# Selecting among crystals that contain zirconium by density

The question here is which of 11 crystals that contain zirconium has a density of 8.76 g/cm³, within 0.10 g/cm³, with the density calculated for one candidate at a time at the PBE level in the unnamed code.

The mean atomic mass of every candidate is already known and is listed in the following table.

| candidate | mean atomic mass (u) |
|---|---|
| ZrB2 (fluorite) | 38 |
| Zr5C2 (P6/mmm) | 69 |
| ZrTi3C4 (Pm-3m) | 35 |
| KZr2 (fluorite) | 74 |
| Mg3ZrN3 (Pm-3m) | 29 |
| BaZrO3 (cubic perovskite) | 55 |
| Mg5ZrN2 (P6/mmm) | 30 |
| Zr4W (Pm-3m) | 110 |
| Zr3W (Cmmm) | 114 |
| Zr2H3 (P-6m2) | 37 |
| Zr3SnSe (Pm-3m) | 94 |

Since earlier results for crystals that contain zirconium show that those with a higher mean atomic mass mostly have a higher density, the mean atomic mass of each candidate offered a guide to where its density would lie.

1. The first candidate is Mg5ZrN2, whose density comes out as 2.57 g/cm³.
2. Because the last value is too low, Zr3W is chosen next for its higher mean atomic mass of 114 u, yielding 8.70 g/cm³.

This value matches the target of 8.76 g/cm³ within the tolerance, so this crystal is the one sought.